**Locating the share of S replaced by Te that yields the required density of states near the Fermi level in GeSeS (single layer)**

To find the share of S replaced by Te giving GeSeS (single layer) a density of states near the Fermi level of 0.291 states/eV per atom (tolerance 0.010 states/eV per atom), a series of PBEsol calculations was carried out in GPAW. Before these calculations, the structures had been relaxed using PBE. Results can only be obtained for 0, 25, 50, 75 and 100 %.

A first run at 75 % yields 0.400 states/eV per atom.

As the result is too high and the direction is not yet known, a further run is made at 25 %. This gives 0.290 states/eV per atom.

This lies within the tolerance, so the search ends here.

By interpolation, a value of exactly 0.291 states/eV per atom corresponds to about 25.5 %.